This search looks for the share of Al replaced by Ga at which AlCdAsSe (R3m) reaches a Debye temperature of 248.5 K, within 1.0 K. I ran the calculations with PET-OMat-S in UPET 0.3.1. Calculations can be carried out at 0, 33.3, 66.7 and 100 % and at no other setting.

I started at 33.3 % and obtained 256.4 K. The value is above the target. To find the direction, I tried 0 %, which gave 264.8 K. A straight line through the last two runs reaches the target at about 65 %. The nearest available setting is 66.7 %, which gave 248.6 K. With 248.6 K at 66.7 %, the target of 248.5 K is met after three runs.